Finding the biaxial strain in the (100) plane that gives MgZnO2 (I-42d) a desired in-plane stress

We next determine the biaxial strain in the (100) plane that gives MgZnO2 (I-42d) an in-plane stress of 0.626 GPa, within 0.070 GPa, through a series of rigid-ion Morse calculations in LAMMPS 22 Jul 2025. Runs are available at -1, -0.5, +0.5 and +1 % and at no other settings.

Our first calculation was done at +0.5 %. It yields 0.329 GPa. The value so far is too low. Since more stretching needs more tensile stress, the next run moved to +1 %, which gave 0.624 GPa. The run at +1 % gives 0.624 GPa, which meets the target, so we stop here after two runs.